# Selecting from crystals that contain palladium by maximum zone-centre phonon frequency without LO shift

The target is a maximum zone-centre phonon frequency without LO shift of 336.3 cm⁻¹, with a tolerance of 9.0 cm⁻¹. We compute candidates from 13 crystals that contain palladium one after the other, using SevenNet-0 in SevenNet.

The candidates and their known mean atomic mass are:

<table>
<tr><th>candidate</th><th>mean atomic mass (u)</th></tr>
<tr><td>NiPdPb (P4/nmm)</td><td>124.1</td></tr>
<tr><td>Al2PdRu (P4/mmm)</td><td>65.4</td></tr>
<tr><td>Ni7Pd (Pmmm)</td><td>64.7</td></tr>
<tr><td>NiPd3Si8 (Pm-3m)</td><td>50.2</td></tr>
<tr><td>PdPtPI (P3m1)</td><td>114.8</td></tr>
<tr><td>Au2PdPt (P2/m)</td><td>173.9</td></tr>
<tr><td>Fe2Ni5Pd (Pmmm)</td><td>63.9</td></tr>
<tr><td>PdPtAsI (P3m1)</td><td>125.8</td></tr>
<tr><td>InAu2Pd (I-4m2)</td><td>153.8</td></tr>
<tr><td>ZrPdP2 (P4/nmm)</td><td>64.9</td></tr>
<tr><td>Co5Pd (R32)</td><td>66.8</td></tr>
<tr><td>Ti2Pd2SiGe (Pmn2_1)</td><td>68.2</td></tr>
<tr><td>Sr2ZnPdO4 (P4/mmm)</td><td>51.4</td></tr>
</table>

Among crystals that contain palladium, a higher mean atomic mass has mostly gone together with a lower maximum zone-centre phonon frequency without LO shift in earlier results, and the search makes use of this.

1. The search opens with Au2PdPt. Its maximum zone-centre phonon frequency without LO shift is 140.9 cm⁻¹.
2. This is too low, so we take a crystal with a lower mean atomic mass next: PdPtPI, whose mean atomic mass is 114.8 u. It gives 252.3 cm⁻¹.
3. From a linear estimate through the last two points, the target lies at a mean atomic mass of about 70.2 u. Ti2Pd2SiGe, at 68.2 u, comes closest and returns 329.8 cm⁻¹.

That is within the tolerance, so the search has found its crystal.